Search over biaxial strain in its plane for a target film height in InSnBiTe4 (single layer)

For InSnBiTe4 (single layer) we set out to find the biaxial strain in its plane at which its film height reaches 10.890 Å, within 0.010 Å, by calculation with PBE in GPAW 26.7.0. The calculations could only be carried out at -0.75, 0, +0.75 and +1.5 %, so the answer has to be read from these settings.

The first run, at 0 %, gave 10.975 Å. That was higher than wanted, but one run could not show which way to go, so we probed at +0.75 % as well and found 10.888 Å. That is close enough to the target of 10.890 Å, and no further runs were needed. The runs suggest, by interpolation, that the precise value of 10.890 Å would be obtained at around +0.733 %.